Aim: find the biaxial strain in the (010) plane at which ZrCo5RuGe6 (Cmm2) has a volume per atom of 13.97 Å³, within 0.05 Å³, using MACE-MPA-0 in MACE. Settings are limited to -3, -1.5, 0, +1.5 and +3 %.

A first run at 0 % yields 13.74 Å³. The value so far is too low. Since stretching a crystal usually gives it more volume, the next run uses +1.5 %, which gives 13.99 Å³. The target, 13.97 Å³, is reached within tolerance, so the search ends here after two runs. An interpolation between runs gives about +1.38 % for exactly 13.97 Å³.